To find the pressure that brings the birefringence of Sc3GaO6 (R-3) to -0.114 within 0.001, runs with PBE in the unnamed code are made at several settings. Runs could be performed at 0, 3, 6 and 12 GPa and at no other settings.

Starting at 0 GPa, the value obtained is -0.112. With the first run placed at the extreme end of the range and its result too high, the search could only move in one direction. 3 GPa was therefore tried next, giving -0.114. The result falls within the tolerance, which concluded the search.